Here the question is which crystal among 13 crystals of space group Immm reaches a maximum instantaneous d-shell moment of 3.281 μB, within 0.060 μB. We calculate the maximum instantaneous d-shell moment candidate by candidate with PBEsol+DMFT in w2dynamics. All calculations start from structures that were relaxed with PBEsol in a previous step. DMFT describes the paramagnet at 600 K. From earlier calculations we know the maximum lasting d-shell moment of each candidate, and these values are collected in the table that follows.

| candidate | max. lasting moment of a d shell (μB) |
|---|---|
| VAg2 | 2.662 |
| Mn5CoSi6 | 1.184 |
| MnCu2 | 3.475 |
| Mn3Ga4 | 2.977 |
| Co4Ni | 0.798 |
| Al2InFe3Co6 | 2.564 |
| Mn5In6Co | 3.072 |
| VPt2 | 0.288 |
| Mn3Fe6SiGe2 | 2.770 |
| Mn3C4 | 2.736 |
| Mn3Al4 | 2.342 |
| Mn3B4 | 1.191 |
| VCu2 | 0.568 |

Earlier results for crystals of space group Immm show that those with a larger maximum lasting d-shell moment mostly have a larger maximum instantaneous d-shell moment, and we use this to guide the choice of candidates. Our first choice is Mn5CoSi6. Its maximum instantaneous d-shell moment is 2.169 μB. Because the value is below the target, we look for a larger maximum lasting d-shell moment and take Mn5In6Co (3.072 μB). Its result is 3.325 μB. This matches the target of 3.281 μB, so the search stops after two runs.